Target: a Debye temperature of 433.41 K, within 7.00 K. Candidates: 8 crystals that contain gallium. Each is calculated in turn with PBEsol in the unnamed code. Earlier calculations give the mean nearest-neighbour distance of each candidate:

```
candidate           mean nearest-neighbour distance (Å)
GaInSb2 (P3m1)                                   2.6973
GdGa3O6 (C2/m)                                   1.9036
Ga5As2P3 (Imm2)                                  2.3709
Ga3In2As5 (C2)                                   2.4885
TiGa2Ag (P4/mmm)                                 2.7738
Ga2In3As5 (Imm2)                                 2.5101
Ga4GeSb2Se (I-42m)                               2.5130
AlGaIr2 (P4/mmm)                                 2.5983
```

For crystals that contain gallium, earlier results indicate that the Debye temperature is mostly lower where the mean nearest-neighbour distance is larger. The search uses this to decide which candidate to try.

First candidate: GaInSb2, with 213.58 K. That is too low. So the next candidate has a smaller mean nearest-neighbour distance: GdGa3O6, with 1.9036 Å. It gives 445.32 K. The result is above the target. Ga3In2As5 has a larger mean nearest-neighbour distance (2.4885 Å) and is tried next. It gives 281.75 K. Below the target. A smaller mean nearest-neighbour distance is needed, so Ga5As2P3 comes next, with 2.3709 Å. Its result is 387.57 K. No match found. Going by the results so far and the search rule, the wanted crystal should have a mean nearest-neighbour distance from 1.9036 Å to 2.3709 Å. No untried candidate has a mean nearest-neighbour distance in this range. The closest result was 445.32 K, for GdGa3O6.